Candidates for a target density of states near the Fermi level among crystals of space group I4/mmm

Among 13 crystals of space group I4/mmm, a crystal with a density of states near the Fermi level of 0.61 states/eV per atom ± 0.02 states/eV per atom is sought. Candidates are calculated one by one with TPSS in VASP 6.6.1. Lattice parameters and atomic positions come from an earlier relaxation with PBEsol.

For all candidates the mean atomic mass is available in advance, as listed below.

| candidate | mean atomic mass (u) |
|---|---|
| VAl3 | 33 |
| TiTaAl2 | 71 |
| TaSi2 | 79 |
| ZnCu2P2 | 51 |
| TaAl3 | 65 |
| Na2PbO2 | 57 |
| Fe3Pd2 | 76 |
| LiCu2P2 | 39 |
| CoPb2N2 | 100 |
| SrVP2 | 50 |
| Ti2W | 93 |
| BaRh2P2 | 81 |
| NbAl3 | 43 |

Among crystals of space group I4/mmm, a higher mean atomic mass mostly goes with a higher density of states near the Fermi level, according to earlier results. The choice of the next candidate follows this trend.

1. Fe3Pd2 is taken first. Result: 0.65 states/eV per atom.
2. Since the result exceeds the target, the search turns to TiTaAl2, whose mean atomic mass is lower, at 71 u. Its result is 0.61 states/eV per atom.

This meets the target within the tolerance, and the search among the crystals ends here.